The band gap of BN (single layer) depends on the share of N replaced by P, and r2SCANh runs in the unnamed code are used to find where it reaches 1.920 eV, within 0.200 eV. The crystal structures were relaxed beforehand with a different method, PBEsol. Only the settings 0, 16.7, 50, 83.3 and 100 % are supported for runs.

The first run, at 100 %, gives 1.471 eV. Only settings on one side of the first run remain, since that run sat at the end of the range and fell below the target. Running 50 % gives 2.620 eV.

Drawing a straight line through the last two results puts the target near 80 %. The next run uses 83.3 % and gives 1.888 eV. The target of 1.920 eV is met within the tolerance after three runs.